**Matching a target band gap across crystals of space group Cm that contain nitrogen**

This page follows a search among 10 crystals of space group Cm that contain nitrogen for a band gap of 4.91 eV, within 0.10 eV. Each candidate gets its own HSE06 calculation in VASP. We relax the crystal structures with PBEsol before these calculations. We start from the mean atomic mass, already known for all candidates:

```
candidate,mean atomic mass (u)
InAlN2,42
ScAl2N3,23
ScAlN2,25
Sc3AlIn2N6,40
ScAl2GaN4,28
ScInN2,47
ScGaN2,36
AlGaIn2N4,48
GePbN2O,65
In6PN5,66
```

We choose candidates using a trend from earlier results for crystals of space group Cm that contain nitrogen: where the mean atomic mass is higher, the band gap is mostly smaller.

We begin with Sc3AlIn2N6 and obtain a band gap of 1.79 eV. Since the value is too low, we try ScAl2N3, which has a lower mean atomic mass (23 u). It gives 4.86 eV. ScAl2N3 meets the target with 4.86 eV, after two runs.